# Tuning the strain normal to the plane of Ti2W2Si3Ge (Pmm2) through the biaxial strain in the (010) plane

To find the biaxial strain in the (010) plane at which Ti2W2Si3Ge (Pmm2) attains a strain normal to the plane of -1.75 %, within 0.20 %, we performed a series of revPBE calculations with SIESTA. Since runs are possible only at -2, -1, +1 and +2 %, the answer is restricted to these values.

The first calculation, at +1 %, gives -0.80 %. It is known that a crystal that is stretched in a plane usually gets thinner across it. As the current result was too high, this pointed to +2 % as the next setting, and the run there gave -1.70 %. The result is thus within the tolerance, and the search concluded after two runs in total.